We have 12 crystals of space group Cm that contain tellurium and want the one whose minimum direct gap is 0.190 eV, give or take 0.040 eV. Using PBEsol in VASP, we compute the minimum direct gap candidate by candidate.

Here are the candidates with their known mean atomic mass:

| candidate | mean atomic mass (u) |
|---|---|
| Cd3PbTe2Se2 | 119.7 |
| Pb2Bi2Te5 | 163.4 |
| HgPb5Te5S | 158.9 |
| Zn5Te4Se | 91.6 |
| Cd3HgTe4 | 131.0 |
| Cd4Te2SeS | 102.0 |
| Sc2Sb2Te3S3 | 81.2 |
| Ge4PbTe3Se2 | 103.8 |
| BeCd4Te3Se2 | 99.9 |
| Pb7Te3Se3S | 150.2 |
| Mg4TeS3 | 40.1 |
| Ta2BiPTe4O4 | 98.0 |

Among crystals of space group Cm that contain tellurium, a higher mean atomic mass mostly goes with a smaller minimum direct gap, according to earlier results. That helps us pick the next candidate.

Starting with Cd4Te2SeS, we get 0.400 eV. Since the result is above the target, we pick Ge4PbTe3Se2, with a higher mean atomic mass of 103.8 u. Result: 0.263 eV. The value is too high. Going to a higher mean atomic mass, the next candidate is Cd3PbTe2Se2 at 119.7 u, giving 1.216 eV. Cd3PbTe2Se2 does not follow the rule of thumb, as its result lies further from the target. So the mean atomic mass alone does not settle it, and we continue. Since the result is above the target, we pick Pb2Bi2Te5, with a higher mean atomic mass of 163.4 u. Result: 0.208 eV. This is the crystal we were looking for, found after four runs.